A target bulk modulus among crystals that contain vanadium

We search among 12 crystals that contain vanadium for one with a bulk modulus of 142 GPa within 5 GPa, computing one candidate at a time with SevenNet-0 in SevenNet. We take the formation energy of each candidate from earlier calculations and collect it in the table below.

```
candidate        structure  formation energy (eV/atom)
VNiSi         half-Heusler                      -0.336
TaNb3V2C6             C2/m                      -0.485
Zr6Hf4VAlN12            C2                      -1.569
VCr5Si2              P-4m2                      -0.473
VFeC                  P3m1                      -0.256
Nb2VW3                Cmmm                      -0.162
Ta2NbVC2              P3m1                      -0.535
ZrTiVN3               I4mm                      -1.419
LuVGe4                F222                      -0.277
VWSi2               Pmc2_1                      -0.369
TiVSi4                Amm2                      -0.479
V6AlSn                Pm-3                      -0.098
```

Among crystals that contain vanadium, a higher formation energy has mostly gone together with a lower bulk modulus in earlier results, and the search makes use of this. The first candidate is VFeC, and its bulk modulus comes out as 202 GPa. Since the result is too high, we go to a higher formation energy: V6AlSn, at -0.098 eV/atom, gives 144 GPa. The value meets the target of 142 GPa within the tolerance, so this crystal is the one we want.